The question taken up next concerns Hf2TiSe3S3 (P3m1): which biaxial strain in the (0001) plane gives it a density of 6.09 g/cm³, to within 0.02 g/cm³? It is settled by calculations with PBE+D3(BJ) in VASP 6.6.1. Calculations are available at -2.4, -1.2, 0, +1.2 and +2.4 % and at no other settings.

A first calculation is made at +1.2 % and returns 6.15 g/cm³.

It is known that stretching a crystal usually lowers its density. Given a value that is too high, the search turns to +2.4 %, where the result is 6.04 g/cm³.

For the target of 6.09 g/cm³, the search ends without a match. The adjacent settings +1.2 % and +2.4 % fall on either side of it, neither within the tolerance. Closest is +2.4 %, at 6.04 g/cm³, and a straight line between the two results meets the target near +1.9 %.